Among 11 gallium-doped crystals, the task is to identify a crystal whose substitution energy equals 0.42 eV within 0.04 eV. Each candidate in turn is calculated with PBEsol in GPAW 26.7.0. Earlier calculations give the change in volume per atom for each candidate, as shown in the following table.

```
candidate   crystal structure                      defect  change in volume (%)
HgZnTe2                P6_3mc  Ga-doped, cell of 32 atoms                   1.2
Ge6Te5S                    P1  Ga-doped, cell of 24 atoms                  −1.4
Si5Ge                    C2/m  Ga-doped, cell of 36 atoms                   0.0
Si5Ge3                   P3m1  Ga-doped, cell of 32 atoms                   0.4
TiSiC2                 P6_3mc  Ga-doped, cell of 32 atoms                   0.8
SiGe2C                  P-4m2  Ga-doped, cell of 32 atoms                   0.2
Si2Ge                    P3m1  Ga-doped, cell of 24 atoms                   0.6
Si3Ge2SnC2                R3m  Ga-doped, cell of 32 atoms                  −1.8
NbSi2                  I4/mmm  Ga-doped, cell of 27 atoms                   0.7
SrAlSi                  P-6m2  Ga-doped, cell of 24 atoms                   1.1
Si7Ge6C                    R3  Ga-doped, cell of 28 atoms                   0.5
```

Earlier results for gallium-doped crystals indicate that a larger change in volume per atom mostly goes together with a higher substitution energy. The choice of candidates was based on this. For Ga-doped Ge6Te5S, the first candidate, the substitution energy is −0.15 eV. With the result too low, Ga-doped SiGe2C is chosen next for its larger change in volume per atom of 0.2 %. It gives 0.43 eV. Since this lies within the tolerance, the crystal in question is the one sought, and the search stops after two runs.